We wanted to find the share of Li replaced by Na at which the mean nearest-neighbour distance of Li (bcc) came to 3.18 Å, within 0.03 Å, and answered this with PBEsol calculations in VASP. Runs could be carried out only at 0, 25, 75 and 100 %, so the search was restricted to these settings.

We began at 0 % and obtained 2.97 Å. With the first run at the end of the available range and its result too low, every remaining candidate lay on one side. We took 75 % next and obtained 3.47 Å. A straight line through the last two runs reached the target at about 31 %. The nearest available setting was 25 %, which gave 3.16 Å. This fell within the tolerance, so the search was complete after three runs.

Each of the runs above appears in the table below, listed in the order of calculation.

```
share replaced (%)  mean nearest-neighbour distance (Å)
0                                                  2.97
75                                                 3.47
25                                                 3.16
```